Searching among films with (111) faces for a crystal with a chosen ionisation energy

Among 13 films with (111) faces, one with an ionisation energy of 4.974 eV within 0.200 eV is sought. The calculations use HSE06@PBE in GPAW 26.7.0, one candidate at a time. As input, the calculations used structures previously relaxed with r2SCAN.

Each candidate's band gap, taken from earlier calculations, appears in the following table.

```
candidate	crystal structure	film	band gap (eV)
K2S(111)	antifluorite	17.0 Å	2.97
Cs2ZrI6(111)	Fm-3m	20.0 Å	3.09
Mg2Ge(111)	antifluorite	7.4 Å	1.16
Mg2Si(111)	antifluorite	7.3 Å	1.20
Cs2PtI6(111)	Fm-3m	19.5 Å	1.43
Si(111)	diamond	15.7 Å, H-capped	1.48
C(111)	diamond	4.1 Å, H-capped	3.84
BaCl2(111)	fluorite	4.2 Å	6.35
CaCl2(111)	fluorite	3.8 Å	6.32
Mg3P2(111)	Pn-3m	6.9 Å	2.11
Li2Se(111)	antifluorite	17.4 Å	3.99
Rb2SnBr6(111)	Fm-3m	6.1 Å	2.84
K2PtBr6(111)	Fm-3m	12.2 Å	2.34
```

For films with (111) faces, earlier results indicate that ionisation energy is mostly higher where band gap is larger. The search uses this to pick candidates.

A first calculation on Mg2Si(111) yields 3.675 eV. Too low. Next is K2PtBr6(111), whose band gap of 2.34 eV is larger, with a result of 7.044 eV. Joining the last two results by a straight line gives a band gap of about 1.64 eV. Si(111), with 1.48 eV, is nearest among those left and yields 5.043 eV. The search is complete after three runs, since this crystal meets the target.